Using PET-OMat-S in UPET, we calculate the longitudinal speed of sound of 16 crystals of space group Cm one at a time until we find one that reaches 5.8 km/s within 0.2 km/s. As a guide, the following table gives the known mean atomic mass of each candidate.

```
candidate    mean atomic mass (u)
Al3Ga3P2N4                  34.01
Ga4SbAs2P                   72.68
YSc4B2N7                    27.74
Al4As2PN                    37.84
Mg3Cd3Te5Se                 93.93
Ge2Sn2Te3Se                105.56
Ga3In3As4P2                 76.27
AlIn4AuAs5P                 90.73
Cu3AgPt                     98.72
Sc4GaInN6                   37.37
BaSr3Pb4                   153.62
SiGe4Sn5                    91.22
TaBiSe4                    117.64
B3SbAsP                     43.35
Zn3HgSe2S2                  77.35
VMoH                        49.30
```

Within crystals of space group Cm, earlier results show that a lower longitudinal speed of sound is mostly found together with a higher mean atomic mass, and we let this guide the choice.

The first candidate is SiGe4Sn5, and the calculation gives a longitudinal speed of sound of 4.0 km/s. Since the value is too low, the search turns to a lower mean atomic mass, choosing VMoH (49.30 u). It gives 6.2 km/s. Since the result is too high, Ga4SbAs2P comes next. Its mean atomic mass of 72.68 u is higher. The calculation gives 4.6 km/s. At this point the search can go no further. The rule we have followed, together with what the calculations have shown, puts the mean atomic mass of the wanted crystal somewhere between 49.30 u and 72.68 u, yet none of the remaining candidates lies there. Of everything computed in the three runs, the value for VMoH came closest, at 6.2 km/s.